This section determines, by PBEsol calculations in VASP, the pressure that brings the maximum zone-centre phonon frequency without LO shift of GaAlN2 (R3m) to 717.18 cm⁻¹ with a tolerance of 1.00 cm⁻¹. The set of permitted settings is limited to 0, 1.5, 3 and 4.5 GPa, and any run must use one of these.

Run one is made at 0 GPa and gives 706.96 cm⁻¹.

Next is 1.5 GPa, which gives 714.02 cm⁻¹. It was chosen because the first run, at an extreme of the range, gave a value below the target, so only one side of the range was left to search.

Still short of the target, though heading the right way, so the next run goes on to 3 GPa. The result is 720.96 cm⁻¹.

The search ends without a match. Settings 1.5 GPa and 3 GPa are neighbours, and their results bracket the target of 717.18 cm⁻¹, yet both fall outside the tolerance. Of the two, 1.5 GPa comes closest, with 714.02 cm⁻¹, and linear interpolation puts the target at roughly 2.2 GPa.

A summary of the runs, in the order in which they were undertaken, is given in the following table.

```
pressure (GPa)  max. phonon at Γ, no LO shift (cm⁻¹)
0                                             706.96
1.5                                           714.02
3                                             720.96
```